**Search among films with (010) faces that contain sulfur for a given band gap**

Task: among 8 films with (010) faces that contain sulfur, find one with a band gap of 1.12 eV (tolerance 0.07 eV). Method: PBE, in CP2K, one candidate per run.

For each candidate, the mean nearest-neighbour distance is already available from earlier calculations:

| candidate | crystal structure | film | mean nearest-neighbour distance (Å) |
|---|---|---|---|
| BaSn2PbS4(010) | – | 12 Å, Pb at the surface | 2.689 |
| SnS(010) | Pnma | 8.0 Å | 2.580 |
| ZrHfS2O2(010) | – | 7 Å, S at the surface | 2.182 |
| AlAgSeS(010) | Cc | 8.2 Å | 2.373 |
| ZrTiV2S4(010) | – | 12 Å, Zr at the surface | 2.373 |
| GeSnTeS(010) | Cm | 4.2 Å | 2.620 |
| BaSrSn2S4(010) | – | 12 Å, Sr at the surface | 2.721 |
| CoMo2S4(010) | C2/m | 8.0 Å | 2.284 |

Trend for films with (010) faces that contain sulfur from earlier results: larger mean nearest-neighbour distance, mostly larger band gap. The candidates are chosen accordingly.

Run 1, SnS(010): 1.04 eV. Too low. Next candidate, larger in mean nearest-neighbour distance: BaSn2PbS4(010) (2.689 Å), with 1.71 eV. A straight line through the last two results puts the target at a mean nearest-neighbour distance of about 2.593 Å. Nearest among those left: GeSnTeS(010) (2.620 Å), which gives 1.10 eV. The target is 1.12 eV, and this crystal meets it. Total: three runs.